# Finding the share of Se replaced by S at which HfTeSe (single layer) attains a chosen mean nearest-neighbour distance

This section concerns the share of Se replaced by S needed for the mean nearest-neighbour distance of HfTeSe (single layer) to reach 2.709 Å, within a tolerance of 0.004 Å. I ran PET-OMat-S calculations in UPET at successive settings. Calculations can be carried out only at the following settings: 0, 25, 50, 75 and 100 %.

The initial calculation at 50 % resulted in 2.687 Å. With the result below the target and no direction yet known, I tried 100 % next, which gave 2.668 Å. Since the result moved away from the target, I turned to the other side and calculated at 0 %, finding 2.756 Å. Since the results at 0 % and 50 % bracket the target, I chose 25 %, which lies between them. It gave 2.710 Å. This is close enough to 2.709 Å to fall within the tolerance, so no further runs were needed. From the runs performed, I estimate that exactly 2.709 Å corresponds to about 26.1 %.